### Selecting from films with (100) faces on the basis of ionisation energy

Which of 13 films with (100) faces has an ionisation energy of 8.88 eV, within 0.10 eV? To answer this, the ionisation energy is calculated candidate by candidate at the HSE06@PBE level using GPAW 26.7.0. Structural relaxation was carried out beforehand at the PBEsol level. For each candidate, the band gap is already available from earlier calculations and is reported below.

```
candidate	crystal structure	film	band gap (eV)
Ag2Se(100)	Cmcm	4.6 Å	2.752
GeO2(100)	P4_12_12	7.4 Å	4.581
SrHfO3(100)	I4/mcm	5.7 Å	5.089
LaTaO4(100)	I-4m2	4.0 Å	5.783
LiAlBr4(100)	Cmmm	16.8 Å	1.986
Nb2SeCO2(100)	P2_1	16.3 Å	1.308
AlGaO3(100)	C2/m	17.5 Å	5.020
In3AsP2(100)	I-4m2	8.4 Å	1.723
Bi2Se2O(100)	P4/nmm	4.0 Å	1.872
BaCdPF(100)	P4/nmm	4.3 Å	1.527
Nb2O5(100)	C2/m	12.9 Å	3.379
YAgTe2(100)	P-42_1m	13.8 Å	1.611
BaTa2O6(100)	Pbam	9.1 Å	4.677
```

In the case of films with (100) faces, earlier work shows that a larger band gap is largely associated with a higher ionisation energy, and the search is steered accordingly.

The first candidate, Nb2SeCO2(100), gives an ionisation energy of 6.71 eV. With the value too low, a larger band gap is sought, and GeO2(100) (4.581 eV) is selected. It returns 8.92 eV. The target is reproduced within the tolerance, and this crystal is accordingly selected.